Using PBEsol in GPAW, I searched for the biaxial strain in the (001) plane at which Al2GaIn3Sb6 (P-4m2) has a minimum direct gap of 0.17 eV, within 0.01 eV. Runs were only possible at -2, -1, 0, +1 and +2 %, so the answer is limited to those points.

First try: 0 %, which gives 0.26 eV. To see which way to go from a value that is too high, a second run at -2 % is needed. It gives 0.30 eV. That step went the wrong way, so the next run is at +2 %, on the other side. It gives 0.17 eV. Close enough: the result is within tolerance, and three runs were needed in total.